This search runs through 9 crystals of space group C2/m to find an effective hole mass of 1.375 mₑ, allowing 0.040 mₑ. Calculations with LDA in SIESTA 5.4.2 are done for one crystal at a time.

For each candidate, the band gap is already available from previous calculations.

```json
[
  {"candidate": "Cr2CuAgO4", "band gap (eV)": 0.449},
  {"candidate": "YAl2GaN4", "band gap (eV)": 1.710},
  {"candidate": "Li2P3", "band gap (eV)": 0.702},
  {"candidate": "GeSnBi4Te8", "band gap (eV)": 0.319},
  {"candidate": "NbInO4", "band gap (eV)": 3.436},
  {"candidate": "Li2As3", "band gap (eV)": 0.482},
  {"candidate": "YScAl2N4", "band gap (eV)": 0.581},
  {"candidate": "Mg2ZnC3N6", "band gap (eV)": 2.750},
  {"candidate": "Si3CO8", "band gap (eV)": 3.101}
]
```

In earlier results for crystals of space group C2/m, the band gap and the effective hole mass mostly rise together: a larger band gap comes with a larger effective hole mass. The search uses this. NbInO4 is calculated first and gives an effective hole mass of 2.774 mₑ. The value lies above the target. Next comes Li2P3, which has a smaller band gap, namely 0.702 eV, and gives 0.690 mₑ. The last two results, taken on a straight line, point to a band gap near 1.601 eV. The next candidate is therefore YAl2GaN4, at 1.710 eV, which gives 0.465 mₑ. The result for YAl2GaN4 moved away from the target, against the rule of thumb. The band gap is evidently not all that counts. The search continues. Since the value is too low, the search moves to a larger band gap. Si3CO8, with 3.101 eV, gives 1.400 mₑ. The search is complete. This crystal is the one that was looked for.